The aim here is to find the pressure at which the lattice parameter c of Ca2ZnN2 (I4/mmm) reaches 12.44 Å within 0.02 Å, using PBE calculations in SIESTA 5.4.2. Runs are available at 0, 4, 8 and 16 GPa and at no other settings, which means the setting in question can only be one of these.

The search begins at 0 GPa, where the result is 12.67 Å. It is known that pressure usually shortens the lattice parameters. With the current value too high, this pointed the search toward 8 GPa, and the run there gave 12.43 Å. Since the value is within the tolerance, the search ends at this run, having used two runs in total. An interpolation between the runs places the exact value of 12.44 Å at roughly 7.67 GPa.